### Finding the share of Cu replaced by Ag that gives Mg3Cu5 (C222) a chosen lattice parameter a

We want the share of Cu replaced by Ag that brings the lattice parameter a of Mg3Cu5 (C222) to 5.626 Å, to within 0.020 Å. Calculations with PBEsol in SIESTA are used to find it. Only the settings 0, 40, 60, 80 and 100 % can be used for runs.

At 40 %, the first calculation gives 5.419 Å.

That falls short of the target. To learn which way to move, we run a second calculation at 80 % and obtain 5.538 Å.

The last step went the right way but not far enough, so the next run is at 100 %, further on. It gives 5.636 Å.

That is close enough to 5.626 Å to fall within the tolerance, and the search stops after three runs.